Search among 8 crystals that contain magnesium for a band gap of 3.696 eV, tolerance 0.040 eV. Each candidate run separately with evGW0@PBEsol in VASP. Before these runs, all structures were relaxed with PBEsol.

Table of candidates with their known mean atomic mass:

| candidate | structure | mean atomic mass (u) |
|---|---|---|
| BaMg2Hg3O6 | C2/m | 73.64 |
| Mg2ZnHg3O6 | C2/m | 67.65 |
| MgZnS2 | P-4m2 | 38.45 |
| CaMg2Hg3O6 | C2/m | 65.54 |
| MgZnS2 | P3m1 | 38.45 |
| MgZn3Cd2S6 | P31m | 53.14 |
| Mg2Zn3CdS6 | P31m | 45.79 |
| Mg2CdHg3O6 | C2/m | 71.57 |

Earlier results on crystals that contain magnesium: as the mean atomic mass rises, the band gap mostly falls. A higher mean atomic mass usually means a smaller band gap. This guides which candidate to try.

Run 1 is CaMg2Hg3O6. Its band gap comes out at 3.543 eV.

This is below the target, so a crystal with a lower mean atomic mass is next: MgZn3Cd2S6, with 53.14 u. It gives 3.153 eV.

Result for MgZn3Cd2S6 went the wrong way. Mean atomic mass alone does not decide it. Continuing. Under target, so lower mean atomic mass next. Candidate MgZnS2 (P-4m2), mean atomic mass 38.45 u. Result: 4.220 eV.

Linear estimate for mean atomic mass: 45.66 u. Mg2Zn3CdS6 is closest among those left, with 45.79 u. Value 3.696 eV.

Mg2Zn3CdS6 meets the target with 3.696 eV. Done after four runs.